Goal: the pressure where PbO (Pbcm)'s minimum direct gap comes to 3.378 eV, within 0.030 eV. Calculations are done with DD-RSH-CAM in VASP 6.6.1. The geometries used here were relaxed with another method, r2SCAN+rVV10. Runs are possible only at 0, 1, 2, 3 and 4 GPa.

The calculation at 3 GPa comes first. It gives 3.144 eV. The value is below the target. The direction is not yet known. A second run at 1 GPa gives 3.392 eV.

This is within the tolerance. The search ends. By interpolation, the exact value of 3.378 eV lies at about 1.11 GPa.